For GeC (P6_3mc), we are looking for the strain along [0001] under uniaxial stress that gives an electronic permittivity of 7.943 within 0.008. Each run is a PBEsol calculation in the unnamed code. We can carry out the calculations at -4.5, -3, -1.5 and 0 %, and at no other settings.

At -1.5 %, the starting point, the result is 7.999.

Too high so far. To see which way the value moves, we ran a second point at 0 % and got 8.074.

The linear estimate from the two most recent runs is about -2.6 %, so we went to the nearest available setting, -3 %. That gives 7.948.

That result falls inside the tolerance, which completes the search.